Among 11 crystals that contain aluminium, a crystal with a longitudinal speed of sound of 5.5 km/s, within 0.1 km/s, is sought. Candidates are calculated one after another with PET-OMat-S, using UPET 0.3.1. The candidates are listed below together with their mean atomic mass, which is known in advance.

| candidate | structure | mean atomic mass (u) |
|---|---|---|
| Al5RhWMo | P4/mmm | 64.70 |
| AlGeP | P3m1 | 43.53 |
| Al2RuBiO6 | R3 | 46.00 |
| AlGa3Sb2As2 | Fmm2 | 78.69 |
| AlGa4P4N | R3m | 44.38 |
| TaAl10Cu | R-3 | 42.86 |
| AlGaCo2 | Heusler | 53.64 |
| TiAlCoMo | F-43m | 57.43 |
| GaAlAs2 | R3m | 61.64 |
| Al2CS | P3m1 | 24.51 |
| AlB3P4 | Amm2 | 22.91 |

Earlier results show a trend for crystals that contain aluminium: those with a higher mean atomic mass mostly have a lower longitudinal speed of sound. Candidates are chosen with this in mind. The first calculation concerns AlGa4P4N. Its longitudinal speed of sound comes out at 6.1 km/s. Since the value exceeds the target, the next candidate should have a higher mean atomic mass. The calculation for AlGaCo2, whose mean atomic mass is 53.64 u, gives 6.1 km/s. Because the result lies above the target, the choice falls on a crystal with a higher mean atomic mass, namely GaAlAs2 (61.64 u). The calculated value is 5.2 km/s. A linear estimate through the last two points indicates a mean atomic mass of about 58.97 u for the target. The remaining candidate nearest to this is TiAlCoMo, at 57.43 u, which gives 5.5 km/s. This crystal is therefore the one sought, and the search ends here.